# Screening films that contain gallium for a crystal with a given minimum direct gap

We want to find, among 15 films that contain gallium, one whose minimum direct gap is 2.846 eV to within 0.060 eV. Each candidate is calculated in turn with PBEsol in VASP. We begin from the mean nearest-neighbour distance of each candidate, known from earlier calculations and shown in the table below.

| candidate | crystal structure | film | mean nearest-neighbour distance (Å) |
|---|---|---|---|
| GaIn3N4(010) | Cm | 3.4 Å | 1.9453 |
| GaN(10-10) | – | 8 Å, Ga at the surface | 1.8722 |
| Ga2In2SbAs3(11-20) | R3m | 4.2 Å | 2.5052 |
| Al5GaN6(10-10) | P31m | 9.4 Å | 1.8488 |
| AlGaAsP(11-20) | P3m1 | 5.9 Å | 2.3693 |
| Al2GaSb2As(010) | Imm2 | 19.1 Å | 2.5306 |
| Sc2AlGaN4(11-20) | P3m1 | 8.3 Å | 1.9359 |
| Sc2AlGa3N6(10-10) | P31m | 9.9 Å | 1.9199 |
| Ga2InP3(100) | Imm2 | 7.9 Å | 2.3656 |
| GaP(110) | zinc blende | 5.8 Å | 2.3352 |
| AlGa2N3(10-10) | – | 8 Å, Al at the surface | 1.8513 |
| Al2GaAs2P(010) | Imm2 | 5.9 Å | 2.4006 |
| Al2GaInN4(11-20) | P3m1 | 6.5 Å | 1.8750 |
| GaAgO2(110) | I-42d | 5.4 Å | 1.8808 |
| Ga3In2As5(11-20) | R3m | 6.2 Å | 2.4991 |

The choice is guided by a trend seen in earlier results for films that contain gallium: a larger mean nearest-neighbour distance mostly comes with a smaller minimum direct gap.

The first candidate is Sc2AlGa3N6(10-10), and its minimum direct gap comes out as 2.003 eV. This is too low, so we turn to a crystal with a smaller mean nearest-neighbour distance: Al5GaN6(10-10), with 1.8488 Å. It gives 2.818 eV. This is the crystal we wanted, and the search ended after two runs.